We look for the biaxial strain in its plane at which the minimum direct gap of PbO (single layer) equals 3.526 eV, allowing a tolerance of 0.020 eV. The answer comes from calculations with HSE06@PBE in GPAW 26.7.0. Before these calculations, the structures had been relaxed with another method, PBE. Calculations are available only at the following settings: -2, -1, 0, +1 and +2 %.

The first run, at +1 %, gives 3.455 eV. That lies too low. To learn which way the value moves, a second run is made at -1 %. It gives 3.611 eV.

A straight line through the last two runs reaches the target at about +0.1 %. The nearest available setting is 0 %, which gives 3.530 eV. This meets the target within the tolerance, and the search stops after three runs.